Finding the biaxial strain in the (001) plane that gives Ti4Ni3PtSi4 (Pm) a wanted in-plane stress

Question: at what biaxial strain in the (001) plane is the in-plane stress of Ti4Ni3PtSi4 (Pm) equal to 4.34 GPa, within 0.80 GPa? Method: r2SCAN calculations with the unnamed code. Keep in mind that runs can be done at -2.4, -1.2, +1.2 and +2.4 % and nowhere in between.

We start at -2.4 % and get -9.31 GPa.

Because more stretching needs more tensile stress, a value that is too low points to +1.2 %. That run gives 3.99 GPa. That is close enough to 4.34 GPa, so we stop.